### Screening of crystals of space group P4mm that contain nitrogen for a target density of states near the Fermi level

Which of 15 crystals of space group P4mm that contain nitrogen has a density of states near the Fermi level of 0.161 states/eV per atom, within 0.020 states/eV per atom, is determined by calculating the density of states near the Fermi level for one candidate at a time with PBEsol in Quantum ESPRESSO 7.5. The table below lists the volume per atom of each candidate, taken from earlier calculations.

```
candidate	volume per atom (Å³)
Ta3V3N4	10.725
Ba2VSbN4	16.761
Ti2HgN2	15.941
Ba2VBiN4	17.739
ZrTi2NbN4	10.294
Ta3Mo3N4	11.378
ZrHfTi2N4	10.580
CrAlW2N2	11.102
HfNb2WN2	13.018
HfV2WN2	11.494
Li2PbBiN	18.970
Ta3W3N4	11.466
HfWMo2N2	12.254
Mn3Co3Ni2N2	10.122
ZrTi2TaN4	10.286
```

Earlier results for crystals of space group P4mm that contain nitrogen show that those with a larger volume per atom mostly have a lower density of states near the Fermi level. For crystals of space group P4mm that contain nitrogen, this is used to guide the choice.

1. Calculation of the first candidate, HfWMo2N2, yields 0.379 states/eV per atom.
2. As the last value lies above the target, Ti2HgN2, with a larger volume per atom of 15.941 Å³, follows. It yields 0.463 states/eV per atom.
3. A step away from the target is seen for Ti2HgN2, against the rule of thumb. The volume per atom is thus not all that matters. The search is resumed. A larger volume per atom is sought because the last value is too high. The candidate Li2PbBiN (18.970 Å³) is taken and gives 0.114 states/eV per atom.
4. The last two results, joined by a straight line, point to a volume per atom of about 18.562 Å³. The candidate Ba2VBiN4, with 17.739 Å³, lies closest and gives 0.154 states/eV per atom.

This result is close enough to 0.161 states/eV per atom, and the crystal is taken as the one sought. In total, four runs were made.